At which pressure does the lattice parameter a of Zr2HfSiO8 (I-4) reach 4.8232 Å, within 0.0060 Å? We answered this with calculations using PET-OMAD-S in UPET. The available runs are restricted to 0, 5, 10, 15 and 20 GPa, and intermediate settings were not computed.

A first calculation at 0 GPa yields 4.9380 Å.

The value so far is too high, and since pressure usually shortens the lattice parameters, the next run moved to 5 GPa, which gave 4.9070 Å.

By a linear estimate from the last two results the target lies near 18.5 GPa, so the next run was at 20 GPa, the closest available, giving 4.8270 Å.

The result falls within the tolerance, so no further runs are needed. In total the search took three runs.

A complete list of these runs, in the order in which they were made, is given in the table that follows.

<table>
<tr><th>pressure (GPa)</th><th>a (Å)</th></tr>
<tr><td>0</td><td>4.9380</td></tr>
<tr><td>5</td><td>4.9070</td></tr>
<tr><td>20</td><td>4.8270</td></tr>
</table>